**Search for the share of Ba replaced by Sr that gives BaLiP (P6_3/mmc) the wanted lattice parameter c**

Here the question is at what share of Ba replaced by Sr the lattice parameter c of BaLiP (P6_3/mmc) comes to 7.9071 Å within 0.0300 Å, and it is answered by PET-OMAD-S calculations run in UPET. At 0, 25, 50, 75 and 100 %, and at no other setting, runs could be performed.

A value of 8.4145 Å is obtained in the first run, at 25 %. With the result too high and no direction yet known, a second calculation at 50 % gives 8.2673 Å. A further step in the same direction, to 75 %, gives 8.0792 Å. Next, 100 % is chosen as the available setting nearest to 98 %, where a straight line through the last two results meets the target. It gives 7.9074 Å. The result meets the target of 7.9071 Å within the tolerance, which ends the search.